### Which of the crystals of space group P-43m has the wanted Young's modulus

Among 12 crystals of space group P-43m, we looked for one with a Young's modulus of 92.84 GPa, allowing 4.00 GPa, and evaluated the candidates one by one with MACE-MPA-0 in MACE 0.3.16.

From earlier calculations, the candidates have the following values of mean nearest-neighbour distance.

| candidate | mean nearest-neighbour distance (Å) |
|---|---|
| GeSn4C3 | 2.29 |
| Zn4TeSe3 | 2.53 |
| Hf4Ni4Si3Ge | 2.50 |
| Zn4SeS3 | 2.38 |
| ZnCd3S4 | 2.45 |
| Al4Sb3P | 2.52 |
| Mg3Pd3P4 | 2.48 |
| Zr3Ge4Sn | 2.66 |
| Ga3AlAs4 | 2.48 |
| SrLiIn3P4 | 2.59 |
| Na3CuI4 | 2.83 |
| NbAg3S4 | 2.43 |

Since crystals of space group P-43m with a larger mean nearest-neighbour distance have mostly shown a lower Young's modulus in earlier results, the candidates are chosen with this in mind.

The first candidate is Hf4Ni4Si3Ge, whose Young's modulus comes out as 197.54 GPa. Too high, so a larger mean nearest-neighbour distance was needed next. Na3CuI4, with a mean nearest-neighbour distance of 2.83 Å, yields 8.77 GPa. The last two results, taken on a straight line, call for a mean nearest-neighbour distance near 2.68 Å, and the best match remaining, Zr3Ge4Sn with 2.66 Å, gives 11.19 GPa. Since the result is too low, we chose Al4Sb3P, whose mean nearest-neighbour distance is smaller at 2.52 Å, and obtained 74.20 GPa. Taken together, the results so far and the rule guiding the search place the wanted crystal at a mean nearest-neighbour distance between 2.50 Å and 2.52 Å, but none of the remaining untried candidates falls in that range. The closest result was that of Al4Sb3P, at 74.20 GPa, so the search ends here after four runs without a match.